This section seeks the strain along [110] under uniaxial stress that brings the volume per atom of CaY (CsCl type) to 35.686 Å³ within 0.010 Å³, using a series of PBE calculations in VASP 6.6.1. The set of settings at which calculations were possible is limited to -3, -2, -1 and 0 %.

At −2 %, the initial run yields 35.503 Å³. The value obtained so far is too low. Since stretching a crystal usually gives it more volume, the next run uses 0 %, which gives 35.686 Å³. The result is therefore within the tolerance, and the search concludes.